This memo tracks a search through 11 crystals that contain arsenic for a bulk modulus of 62 GPa, within 3 GPa. Each candidate is run separately with PET-OMat-S in UPET 0.3.1. For each candidate, the volume per atom from earlier calculations is listed below.

| candidate | volume per atom (Å³) |
|---|---|
| Al3AsP2 (Imm2) | 21.71 |
| TaNb3AsP3 (Cm) | 16.53 |
| In5AsP3N (Imm2) | 24.57 |
| K4CdAs2 (R-3m) | 39.56 |
| Al4AsP3 (Pm) | 21.50 |
| Na3Ag3As2 (R-3m) | 23.91 |
| AlIn6As3P4 (R3m) | 26.90 |
| Au2As3 (C2/m) | 23.11 |
| Ni2SbAs (Cm) | 15.99 |
| GaIn4Sb3As2 (Cm) | 32.32 |
| AlIn2SbAs2 (Cm) | 29.50 |

Within crystals that contain arsenic, the bulk modulus is mostly lower when the volume per atom is larger, based on earlier results. We lean on that here.

The first candidate is Al3AsP2, and its bulk modulus comes out at 77 GPa. Above target, so on to Na3Ag3As2, where the volume per atom is larger (23.91 Å³). It gives 30 GPa. A linear estimate from the last two points lands at about 22.41 Å³ for volume per atom. The closest remaining candidate is Au2As3 (23.11 Å³), which gives 62 GPa. That matches the target of 62 GPa, and the search ends with this crystal.